# Finding the biaxial strain in the (001) plane that gives MnFeNi6 (P4/mmm) the wanted density

We want to find the biaxial strain in the (001) plane at which MnFeNi6 (P4/mmm) has a density of 8.620 g/cm³, within 0.010 g/cm³. The runs are done with PBE in VASP. Keep in mind that calculations are available only at -1, 0, +1 and +2 %, so the answer has to be one of these settings.

A first run at 0 % gives 8.538 g/cm³. So far the result is too low. Recall that stretching a crystal usually lowers its density. Following that, we try -1 % next and obtain 8.617 g/cm³. That is within the tolerance, which ends the search after two runs.